## How to set the share of Hf replaced by Y so that HfO2 (Pca2_1) reaches a chosen maximum gap near the Fermi level

The question is at which share of Hf replaced by Y the maximum gap near the Fermi level of HfO2 (Pca2_1) reaches 5.141 eV, within 0.060 eV. I answered it with HSE06 calculations in VASP. Before these calculations, the structures had been relaxed with a different method, r2SCAN. Only the following settings are available for the runs: 0, 6.25, 12.5 and 25 %.

At 6.25 % the result is 5.552 eV. Too high, but a single run doesn't show the trend. A second run at 25 % gives 4.877 eV. A straight line through the last two runs reaches the target at about 17.7 %. The nearest available setting is 12.5 %, which gives 5.135 eV. That is within the tolerance, so the search stops here.